The aim is to find the strain along [100] under uniaxial stress at which the volume per atom of RuP2 (Pnnm) reaches 14.32 Å³, within 0.01 Å³. This is determined by calculations with PBEsol in GPAW 26.7.0. Results may be obtained at 0, +1, +2 and +3 %, but not at intermediate or other settings.

A first calculation at +2 % gives a value of 14.44 Å³. At this stage the result was too high. It is known that stretching a crystal usually gives it more volume. Accordingly, the search moved to +1 %, where the calculated value was 14.38 Å³. A linear estimate from the last two runs places the target near 0.0 %. The closest available setting is 0 %, which gives 14.32 Å³. As this is within the tolerance of the target value, no further runs were made. The search required three runs.

The runs described above are listed in the following table in the order in which they were carried out.

```
strain (%),volume per atom (Å³)
2,14.44
1,14.38
0,14.32
```